Searching films with (100) faces that contain arsenic for a target ionisation energy

Calculations with PBEsol in GPAW 26.7.0 are run on one candidate at a time to find which of 8 films with (100) faces that contain arsenic has an ionisation energy of 5.245 eV, within 0.030 eV. Values of the mean nearest-neighbour distance for all candidates, taken from earlier calculations, appear in the following table.

| candidate | crystal structure | film | mean nearest-neighbour distance (Å) |
|---|---|---|---|
| NaZnAs(100) | P4/nmm | 4.1 Å | 2.573 |
| AlGa2Sb2As(100) | Imm2 | 8.5 Å | 2.550 |
| Al2InAsP2(100) | Imm2 | 6.0 Å | 2.395 |
| Al5As3P2(100) | Imm2 | 7.9 Å | 2.375 |
| Ga4InAs5(100) | I-4 | 18.2 Å | 2.498 |
| AlGaInAs3(100) | Imm2 | 8.2 Å | 2.481 |
| AlIn2As3(100) | I-4m2 | 4.2 Å | 2.505 |
| Ga3SbAs2(100) | Imm2 | 6.2 Å | 2.490 |

Among films with (100) faces that contain arsenic, earlier results indicate that a larger mean nearest-neighbour distance mostly goes with a lower ionisation energy, so the search was steered by the mean nearest-neighbour distance of each candidate.

The first candidate is Ga3SbAs2(100), which gives 4.884 eV.

That result is too low, so the next candidate is a crystal with a smaller mean nearest-neighbour distance: Al2InAsP2(100), whose mean nearest-neighbour distance is 2.395 Å. It gives 5.426 eV.

Since the value lies above the target, the search moves to a larger mean nearest-neighbour distance and takes AlGaInAs3(100) (2.481 Å), which yields 5.024 eV.

The search ended after three runs without a match. Taken together, the results so far and the rule that guided the search point to a crystal with a mean nearest-neighbour distance between 2.395 Å and 2.481 Å, but none of the untried candidates falls in that range. The closest result was that of Al2InAsP2(100), at 5.426 eV.